Screening films with (001) faces for a wanted electron affinity

Among 13 films with (001) faces, one with an electron affinity of 3.1 eV (tolerance 0.1 eV) is sought. Each candidate is calculated in turn with PBE in VASP. All structures had been relaxed with PBEsol first.

Each candidate's band gap, taken from earlier calculations, is listed below.

```
candidate,crystal structure,film,band gap (eV)
Hf3Si2O10(001),–,"8 Å, Si at the surface",3.4
Cd2P3I(001),C2/c,7.4 Å,0.3
SnTe(001),rock salt,15.7 Å,0.2
Al2Ge2O7(001),C2/c,4.6 Å,3.3
ScTaO4(001),C2/m,13.0 Å,3.5
Hg2P3Cl(001),C2/c,3.7 Å,2.0
NbAlO4(001),C2/m,18.5 Å,3.2
TaInSe2S2(001),P2_1/c,12.7 Å,0.3
ZrHfO4(001),P2_1/c,10.7 Å,3.6
PtP2(001),Pa-3,5.7 Å,0.5
MgGeO3(001),C2/c,10.2 Å,2.5
SiGeN2O(001),P2_1,4.8 Å,2.5
MgTi2O5(001),Cmcm,5.0 Å,2.8
```

For films with (001) faces, earlier results link a larger band gap mostly to a smaller electron affinity. The next candidate is picked accordingly.

First: SiGeN2O(001), giving 4.0 eV. Too high, hence ZrHfO4(001), with band gap 3.6 eV, which is larger. It gives 2.9 eV. The last two results, joined by a straight line, point to a band gap near 3.4 eV. Hf3Si2O10(001), at 3.4 eV, comes nearest and gives 3.8 eV. Too high. Next is ScTaO4(001), whose band gap is larger (3.5 eV). Result: 3.1 eV. This matches 3.1 eV within the tolerance, so this crystal is the one looked for.